Task: find which of 8 crystals that contain aluminium has a density of 3.356 g/cm³ within 0.100 g/cm³, calculating the density with PET-OMAD-S in UPET for one candidate at a time.

Candidates with their known mean atomic mass:

```json
[
  {"candidate": "AlAg (P3m1)", "mean atomic mass (u)": 67},
  {"candidate": "GaAlAs2 (I-42d)", "mean atomic mass (u)": 62},
  {"candidate": "ScAl2N3 (I-4m2)", "mean atomic mass (u)": 23},
  {"candidate": "Al3Ga5Sb3As5 (P3m1)", "mean atomic mass (u)": 73},
  {"candidate": "Zn3AlPt3Sn (Amm2)", "mean atomic mass (u)": 116},
  {"candidate": "AlGaInSb2P (C222_1)", "mean atomic mass (u)": 81},
  {"candidate": "Al2Ga3P5 (Cm)", "mean atomic mass (u)": 42},
  {"candidate": "AlGa2InP4 (P222_1)", "mean atomic mass (u)": 51}
]
```

In earlier results for crystals that contain aluminium, mean atomic masses and densities mostly rise together, a higher mean atomic mass going with a higher density. This guides the choice.

1. First: Al3Ga5Sb3As5, giving 4.866 g/cm³.
2. Above the target, so a lower mean atomic mass is needed: GaAlAs2, at 62 u, gives 4.482 g/cm³.
3. A straight line through the last two results puts the target at a mean atomic mass of about 30 u. Nearest among those left is ScAl2N3 (23 u), which gives 3.350 g/cm³.

This crystal is therefore the answer, found after three runs.